**Selecting one of the crystals of three elements by its effective hole mass**

Which of 10 crystals of three elements has an effective hole mass of 0.352 mₑ, within 0.050 mₑ? To answer this, we calculate the effective hole mass of one candidate after another with r2SCAN in VASP 6.6.1. For each candidate, the minimum direct gap has already been calculated. The table gives these values.

```
candidate,structure,minimum direct gap (eV)
HfSiO4,R-3m,2.203
KS3Br,R3m,1.990
AlGaTe2,I4/mcm,0.584
GeSn6C5,P31m,0.365
Zr7As4O8,P-1,0.772
YAl4N5,I4/m,3.255
Mg3ZnSe4,P3m1,2.540
HfTi3O8,P-42m,2.962
B2CS,I-42d,1.647
Si14GeSn,P-42m,0.497
```

The choice is guided by a tendency seen in earlier results for crystals of three elements: a larger minimum direct gap mostly goes with a larger effective hole mass. The first candidate is GeSn6C5. Its effective hole mass comes out as 0.151 mₑ. The result falls short of the target. We therefore turn to AlGaTe2, whose minimum direct gap is larger at 0.584 eV, and obtain 0.385 mₑ. This meets the requirement, and the search is complete after two runs.